Here we look for a crystal with a density of states near the Fermi level of 0.846 states/eV per atom, within 0.020 states/eV per atom, among 12 crystals of four elements. One candidate at a time is calculated with PBE using ABINIT 10.8.3.

The table below collects the mean nearest-neighbour distance for all candidates, known from earlier calculations.

| candidate | structure | mean nearest-neighbour distance (Å) |
|---|---|---|
| AlCoNiIr | F-43m | 2.53 |
| ZnHgBiCl | P3m1 | 2.63 |
| AlGaAsN | Pmm2 | 2.12 |
| TiAlWC | R3m | 2.28 |
| Y2MgAu2Sn | P3m1 | 2.87 |
| AlGaSbN | Pmm2 | 2.16 |
| Zr3Ti3In2C2 | Pmmm | 2.37 |
| Ta2MoCN2 | Amm2 | 2.07 |
| TaAlWC | R3m | 2.32 |
| LiMgAuSn | F-43m | 2.90 |
| Ti4ZnGaC2 | P-6m2 | 2.30 |
| Y2MgAg2Sn | P3m1 | 2.91 |

Since earlier results for crystals of four elements show that a larger mean nearest-neighbour distance mostly comes with a higher density of states near the Fermi level, the mean nearest-neighbour distance gives us a hint about where to look.

We begin with TaAlWC. Its calculated density of states near the Fermi level is 0.745 states/eV per atom. This is too low, so a crystal with a larger mean nearest-neighbour distance is taken next: Zr3Ti3In2C2, with 2.37 Å. It gives 0.750 states/eV per atom. That falls short, so the next candidate is AlCoNiIr, with a larger mean nearest-neighbour distance of 2.53 Å. Its result is 0.798 states/eV per atom. Next, we draw a straight line through the last two results. It meets the target near a mean nearest-neighbour distance of 2.69 Å, so we take ZnHgBiCl, the closest remaining candidate at 2.63 Å, and get 0.241 states/eV per atom. The result for ZnHgBiCl moved away from the target, against the rule of thumb. So mean nearest-neighbour distance is not all that counts, and the search continues. Because the result is too low, we choose Y2MgAg2Sn, whose mean nearest-neighbour distance of 2.91 Å is larger. Its result is 0.859 states/eV per atom. This is the crystal we were looking for, so the search is finished.